The aim is the strain along [010] under uniaxial stress at which ZnBe3O4 (Amm2) has a minimum optical phonon frequency of 112.9 cm⁻¹ (tolerance 0.4 cm⁻¹). Runs were done with PBE in VASP. Only 0, +0.75, +1.5 and +2.25 % can be run, and nothing in between.

The initial calculation at 0 % gives 109.7 cm⁻¹. Result of the first run is too low, and it was taken at the outermost setting. The search therefore continues on the only side left, with +0.75 %, giving 112.7 cm⁻¹. This meets the target within the tolerance. Total: two runs.